Among 9 films with (11-20) faces, we looked for one with an electron affinity of 3.135 eV, within 0.100 eV. The electron affinity was calculated with LDA in GPAW 26.7.0, candidate by candidate. We did not relax the structures here. That had been done earlier with PBE.

The table shows the band gap of the candidates, as found in earlier calculations.

```
candidate          crystal structure    film  band gap (eV)
Ca2Zn2SeS3(11-20)               P3m1   6.3 Å           2.22
AgInTe2(11-20)                   R3m   4.7 Å           1.42
CaCN2(11-20)                    R-3m   9.3 Å           2.74
KNaCl2(11-20)                   R-3m  10.6 Å           4.08
In2AsP(11-20)                    R3m   8.6 Å           0.96
Cd2HgSeS2(11-20)                P3m1   8.5 Å           1.06
ScAlN2(11-20)                   R-3m   9.2 Å           0.88
ZnSiN2(11-20)                   P3m1   4.6 Å           1.16
GaInSbP(11-20)                   R3m   8.6 Å           0.83
```

For films with (11-20) faces, earlier data linked band gap and electron affinity. A larger band gap mostly came with a smaller electron affinity. That guided which candidate we tried. The search began with GaInSbP(11-20), which gave 4.067 eV. The result was above the target. We chose AgInTe2(11-20), whose band gap was larger at 1.42 eV. It gave 4.110 eV. The value for AgInTe2(11-20) went the wrong way. Band gap did not explain everything. We kept searching. Since the result exceeds the target, we turn to a larger band gap and take Ca2Zn2SeS3(11-20), with 2.22 eV, which gives 3.168 eV. That was within the tolerance, so this crystal was the one sought. No more crystals were tried.